### Choosing the biaxial strain in the (001) plane for a target density in AgAu2N (P4/mmm)

Our goal here: a density of 11.17 g/cm³ for AgAu2N (P4/mmm), within 0.02 g/cm³, by choosing the right biaxial strain in the (001) plane. All runs are done with PBEsol in GPAW 26.7.0. Calculations are limited to this set: -1, -0.5, 0, +0.5 and +1 %.

At 0 %, our first calculation gives 11.10 g/cm³.

We know that stretching a crystal usually lowers its density. With the current value too low, that points towards -1 %, and the run there gives 11.25 g/cm³.

From the last two runs, a linear estimate puts the target at roughly -0.47 %. We run at -0.5 %, as close as we can get, and obtain 11.18 g/cm³.

That is close enough to 11.17 g/cm³, and the search ends after three runs.